Using PET-OMAD-S in UPET, we search for the strain along [11-20] under uniaxial stress at which Zn2AsBr (R3m) has a mean nearest-neighbour distance of 2.423 Å, to within 0.001 Å. Calculations are available only at 0, +0.75, +1.5 and +2.25 %.

Starting at 0 %, we obtain 2.428 Å.

At the extreme setting the first result was too high, which leaves settings on one side only. The next run, at +0.75 %, gave 2.424 Å.

This result lies within the tolerance, which ends the search after two runs.